# A target phonon-limited resistivity at 300 K among crystals of space group Pmm2

Which of 10 crystals of space group Pmm2 has a phonon-limited resistivity at 300 K of 10.33 μΩ cm, to within 0.90 μΩ cm? The phonon-limited resistivity at 300 K is calculated with r2SCAN in the unnamed plane-wave code, one candidate at a time.

Values of Drude plasma energy for the candidates come from earlier calculations and are given below.

```
candidate  Drude plasma energy (eV)
TaNbCN                        4.590
Au3Pd                         6.776
PtRhMo2                       6.056
CuPtMo2                       4.798
NiIrSi2                       4.790
InAu3                         7.729
TiTaCN                        3.785
AgAu3                         8.423
CuAu3                         8.456
NiPtMo2                       5.034
```

Earlier results suggest a rule for crystals of space group Pmm2. Those with a higher Drude plasma energy mostly show a lower phonon-limited resistivity at 300 K, and the next candidate is picked accordingly.

The search starts with TaNbCN, whose phonon-limited resistivity at 300 K comes out at 26.59 μΩ cm.

Above the target, so the search moves to a higher Drude plasma energy. NiPtMo2, with 5.034 eV, gives 20.42 μΩ cm.

A straight line through the last two results puts the target at a Drude plasma energy of about 5.760 eV. Of those left, PtRhMo2 comes nearest (6.056 eV) and gives 11.52 μΩ cm.

Since the value is too high, Au3Pd is chosen for its higher Drude plasma energy of 6.776 eV. Its result is 3.35 μΩ cm.

The search ended without a match. The results so far and the rule guiding the search put the Drude plasma energy of the wanted crystal between 6.056 eV and 6.776 eV. No untried candidate falls in that range. The closest result was that of PtRhMo2, at 11.52 μΩ cm.